At which strain along [010] under uniaxial stress does the density of Al4Ni3Pt (Pm) reach 7.788 g/cm³, within 0.006 g/cm³? This is answered with PBEsol calculations in VASP 6.6.1. The accessible settings are limited to 0, +1, +2 and +3 %, and no intermediate values can be run.

At 0 %, the first run gives 7.870 g/cm³.

Physically, stretching a crystal usually lowers its density. The value so far being too high, the next run uses +2 % and produces 7.805 g/cm³.

Right direction, but not far enough yet. At +3 %, further along, the result is 7.774 g/cm³.

Results for the neighbouring settings +2 % and +3 % lie on either side of the target of 7.788 g/cm³, and both miss the tolerance. Closest is +3 %, which gives 7.774 g/cm³. A linear estimate between the two puts the target at about +2.5 %.